HfTiO4 (C2/m): setting the volume per atom by strain along [010] under uniaxial stress

The aim is to find the strain along [010] under uniaxial stress at which the volume per atom of HfTiO4 (C2/m) reaches 13.034 Å³, to within 0.009 Å³. Calculations with SevenNet-0 in SevenNet are used for this. Calculations are restricted to -1.5, 0, +1.5 and +3 %, with no values in between.

The first run, at −1.5 %, gives 12.926 Å³. With the result too low and given that stretching a crystal usually gives it more volume, the search moves to 0 %: 12.977 Å³. A linear estimate from the last two runs puts the target near +1.7 %. The closest setting available, +1.5 %, gives 13.039 Å³. That meets the target of 13.034 Å³ within the tolerance, and the search stops after three runs.